Mg2PN3 (Cmc2_1): adjusting strain along [010] under uniaxial stress to reach a required band gap

At which strain along [010] under uniaxial stress does the band gap of Mg2PN3 (Cmc2_1) reach 4.48 eV, within 0.01 eV? This is answered by calculations with r2SCAN in VASP. Only the settings -2.4, -1.2, 0, +1.2 and +2.4 % can be computed.

Starting at 0 %, the calculation gives 4.36 eV. The value is below the target. Since a single point gives no direction, a second run follows at -2.4 %. It gives 4.48 eV. The result lies within the tolerance of the target value, and the search stops after two runs.